Mean nearest-neighbour distance of Na2PtO3 (Fddd) as a function of biaxial strain in the (001) plane

For Na2PtO3 (Fddd), which biaxial strain in the (001) plane gives a mean nearest-neighbour distance of 2.137 Å? Within 0.001 Å is close enough. Calculations with PBE in VASP will tell. The available settings are -3, -2, -1 and 0 %. No others can be run.

The first run is at 0 %. It gives 2.155 Å. So far the value is too high. Since stretching a crystal usually moves its atoms apart, the search moves to -1 %. The result is 2.149 Å. On a straight line through the last two results, the target lies at about -3.0 %. At -3 %, the nearest available setting, we get 2.135 Å. Somewhere between -3 % and -1 % the target is reached. The next run, at -2 %, gives 2.142 Å. Here no setting is good enough. The target, 2.137 Å, lies between the results for -3 % and -2 %, which are neighbours. Both are outside the tolerance. Of the two, -3 % comes closest with 2.135 Å. Interpolating linearly, the target would be reached at about -2.7 %.